This search looks among 12 films with (100) faces for an ionisation energy of 5.25 eV, within 0.10 eV, calculating one candidate at a time with PBE in GPAW. All calculations start from structures relaxed with PBEsol. For the candidates, earlier calculations provide the band gap listed here.

```
candidate,crystal structure,film,band gap (eV)
Al4GaP5(100),I-4,4.3 Å,0.72
AlGaO3(100),C2/m,5.9 Å,3.23
GaInO3(100),C2/m,19.1 Å,1.70
AlGa2P2N(100),Imm2,3.6 Å,1.12
Si3Ge2C(100),I-4m2,3.6 Å,0.18
AlGa2In3P6(100),C2,12.0 Å,1.30
ZnO(100),P4_2/mnm,8.3 Å,1.15
In3SbP2(100),I-4m2,4.3 Å,1.10
Si5Ge(100),I-4m2,"5.8 Å, H-capped",1.55
GaAlP2(100),Pmn2_1,7.7 Å,1.94
ZrTiO4(100),Pmn2_1,3.9 Å,4.08
Si2CN4(100),Aea2,11.0 Å,3.68
```

Among films with (100) faces, a larger band gap has mostly gone with a higher ionisation energy in earlier results. The search uses this as a guide. Starting with AlGaO3(100), the ionisation energy comes out as 7.15 eV. In3SbP2(100) follows, as its band gap of 1.10 eV is smaller and the last result was too high. The result is 4.58 eV. The last two results, joined by a straight line, suggest a band gap near 1.66 eV. Next is GaInO3(100) (1.70 eV), the closest remaining, with 6.71 eV. Using a straight line through the last two results, the target band gap is about 1.29 eV. Among the remaining candidates AlGa2In3P6(100) is closest, at 1.30 eV, and yields 5.30 eV. Here the result falls within the tolerance, identifying this crystal as the one looked for.